Screening crystals that contain scandium for a given shear modulus

Among 8 crystals that contain scandium, the search looks for a shear modulus of 33.39 GPa, allowing 4.00 GPa. Each candidate is calculated separately with PBEsol in VASP. The table lists the volume per atom of every candidate, taken from earlier calculations.

| candidate | volume per atom (Å³) |
|---|---|
| Sc2AlInN4 (Cmmm) | 10.86 |
| Sc4GaN5 (C2/m) | 10.88 |
| Sc3InN (Pm-3m) | 17.27 |
| RbMg4ScAs4 (P2/m) | 23.33 |
| Sc2Al2InN5 (C2/m) | 10.38 |
| YScPt2Sb2 (P-4m2) | 22.09 |
| Y3ScIn2N6 (Pmmm) | 13.31 |
| ScCdSbS (R3m) | 29.28 |

Among crystals that contain scandium, a larger volume per atom has mostly gone with a lower shear modulus in earlier results. The search uses this as a guide.

For ScCdSbS, the first candidate, the shear modulus is 8.28 GPa. Since the value is below the target, the search moves to a smaller volume per atom. RbMg4ScAs4, at 23.33 Å³, yields 33.36 GPa. With this result inside the tolerance, the crystal is identified and the search is complete after two runs.